The task is to find, among 9 bismuth-doped crystals, one whose change in volume per atom equals -0.6 % within 0.1 %. Each candidate is calculated in turn with VASP at the PBE+D3(BJ) level.

Values of the distance to the site's neighbours are available for all candidates from earlier calculations. They are set out in the following table.

```
candidate    crystal structure                      defect  mean distance to neighbours (Å)
ScSbTe2Se                  R3m  Bi-doped, cell of 35 atoms                            3.008
NbW3Se8                   Pmm2  Bi-doped, cell of 24 atoms                            2.772
Te                      P3_121  Bi-doped, cell of 27 atoms                            2.995
Zr2HfSe6                 P-3m1  Bi-doped, cell of 36 atoms                            2.834
Mo4Te3Se2S3               P3m1  Bi-doped, cell of 36 atoms                            2.878
ReMoTeS3                  P3m1  Bi-doped, cell of 24 atoms                            2.932
Sb2Te2S                    R3m  Bi-doped, cell of 35 atoms                            3.129
Pt3Se4S2                  C2/m  Bi-doped, cell of 27 atoms                            2.713
GaInTeSe                  P3m1  Bi-doped, cell of 32 atoms                            2.878
```

In earlier results for bismuth-doped crystals, the distance to the site's neighbours and the change in volume per atom mostly change in opposite directions: a larger distance to the site's neighbours is accompanied by a smaller change in volume per atom. The choice of candidates follows this trend.

1. The first crystal calculated is Bi-doped Mo4Te3Se2S3, with a change in volume per atom of 0.1 %.
2. As the value lies above the target, Bi-doped ReMoTeS3 is selected, having a larger distance to the site's neighbours of 2.932 Å. It gives 0.7 %.
3. With Bi-doped ReMoTeS3, the distance to the target increases, so the distance to the site's neighbours cannot be the only relevant quantity. The search is carried on. Since the result is too high, a larger distance to the site's neighbours is required. The candidate Bi-doped ScSbTe2Se (3.008 Å) gives -0.6 %.

This crystal is accordingly taken as the one that was looked for, and no further crystals are examined.